For CdCN2 (R-3m), the biaxial strain in the (0001) plane yielding a maximum zone-centre phonon frequency without LO shift of 2044 cm⁻¹ to within 1 cm⁻¹ is sought. PBEsol calculations with VASP are used for this purpose. The search was confined to the discrete settings -1, -0.5, 0, +0.5 and +1 %.

The search is started at 0 %, where 2042 cm⁻¹ is obtained. As this value lies below the target and the direction of change is not yet known, a second run is performed at +0.5 %, giving 2037 cm⁻¹. The last step went in the wrong direction, so -0.5 %, on the other side, is tried next, giving 2047 cm⁻¹. No setting meets the tolerance. The neighbouring settings -0.5 % and 0 % give results either side of the target of 2044 cm⁻¹, but neither lies close enough. The nearer is 0 %, with 2042 cm⁻¹, and a straight line between the two results reaches 2044 cm⁻¹ at about -0.20 %.

The runs are summarized below in chronological order.

```json
[
  {"strain (%)": 0, "max. phonon at Γ, no LO shift (cm⁻¹)": 2042},
  {"strain (%)": 0.5, "max. phonon at Γ, no LO shift (cm⁻¹)": 2037},
  {"strain (%)": -0.5, "max. phonon at Γ, no LO shift (cm⁻¹)": 2047}
]
```